### Setting the isotropic strain to reach a chosen shortest interatomic distance in MoSi2 (Fddd)

For MoSi2 (Fddd), we search for the isotropic strain that brings the shortest interatomic distance to 2.563 Å. A result within 0.007 Å counts as a match. The method is PBE, and the program is the unnamed code. Only the following settings are possible for the runs: -3.62, -1.92, 0 and +1.32 %.

The first result, at 0 %, is 2.551 Å. The result was too low, so the setting had to change. From physics, stretching the lattice lengthens the bonds. This points to +1.32 %, which gave 2.584 Å. The search ends without a match. The target is 2.563 Å. The results for 0 % and +1.32 % lie on either side of it, but neither is close enough. The best is 0 %, which gave 2.551 Å. Linear interpolation puts the target at about +0.5 %.